### Which pressure brings In2Au (antifluorite) to the desired mean nearest-neighbour distance

For In2Au (antifluorite), the aim was to find the pressure at which the mean nearest-neighbour distance reaches 2.879 Å, to within 0.005 Å. The calculations were made with PET-OMat-S in UPET. Only the settings 0, 2, 4 and 8 GPa can be run, and no values in between.

A first run at 4 GPa gave a value of 2.828 Å.

It is known that pressure usually brings the atoms closer together. As the value was too low, the next run used 2 GPa, and the result was 2.848 Å.

The last two runs, joined by a straight line, suggest about -1.1 GPa. At 0 GPa, the nearest setting available, the result was 2.878 Å.

As this is within the tolerance, no further runs were needed. The search took three runs in total.